### Screening crystals of space group R3m by minimum direct gap

Target: a minimum direct gap of 3.1 eV, within 0.1 eV. Candidates: 11 crystals of space group R3m. Each is calculated with LDA in GPAW 26.7.0, one at a time.

Known values of the mean atomic mass for all candidates:

```
candidate  mean atomic mass (u)
MgZnO2                       30
CuSiSbS                      61
BiSbTeSe2                   123
MgZnTe2                      86
MgPbTeSe                    110
MgPbS2                       74
MgZnSe2                      62
Ga2TeSe                      87
Mg2PBr                       40
MgZnS2                       38
AlGaO3                       29
```

Earlier results for crystals of space group R3m show that those with a higher mean atomic mass mostly have a smaller minimum direct gap. This guides the choice.

The first candidate is MgPbS2. Its minimum direct gap comes out at 1.6 eV. To bring the value up, a crystal with a lower mean atomic mass is chosen. This is AlGaO3 (29 u), which gives 3.1 eV. This is the crystal sought. The search ends after two runs.